## What strain along [11-20] under uniaxial stress brings the density of Al7Mo6 (R-3m) to a target value

At what strain along [11-20] under uniaxial stress does Al7Mo6 (R-3m) get a density of 6.63 g/cm³, within 0.01 g/cm³? Calculations with PBEsol in VASP 6.6.1 answer that. As for the grid, it covers -0.8, 0, +0.8 and +1.6 % and nothing in between, since no other settings could be run.

I began at 0 % and got 6.66 g/cm³. Given that stretching a crystal usually lowers its density and that the result is too high, +1.6 % is next. That run returned 6.60 g/cm³.

Linearly, the last two runs point to about +0.80 %. I used +0.8 %, the nearest setting, and got 6.63 g/cm³. Close enough: the result is within tolerance, and three runs were needed in total.

If you want to check the numbers, every run is in the table below, in the order of the steps above.

| strain (%) | density (g/cm³) |
|---|---|
| 0 | 6.66 |
| 1.6 | 6.60 |
| 0.8 | 6.63 |